At which thickness of a film with (100) faces does the band gap of HgTe (zinc blende) come to 0.893 eV, to within 0.050 eV? Calculations with PBE+D3 in CP2K are used to answer this. All structures used here were previously relaxed with PBEsol. Calculations are available only at the following settings: 4.6, 6.9, 9.2 and 11.5 Å.

A first calculation at 4.6 Å returns 1.690 eV. At the extreme setting used first, the value was too high. This leaves only the settings on one side to be tried. The run at 6.9 Å gives 1.084 eV. Although the last step brought the value closer to the target, it was insufficient, and a run at 11.5 Å, further along, follows. It yields 0.698 eV. Since the target falls between the values obtained at 6.9 Å and 11.5 Å, an intermediate setting, 9.2 Å, is tried next. The result is 0.913 eV. This lies within the tolerance around the target of 0.893 eV, and the search ends after four runs.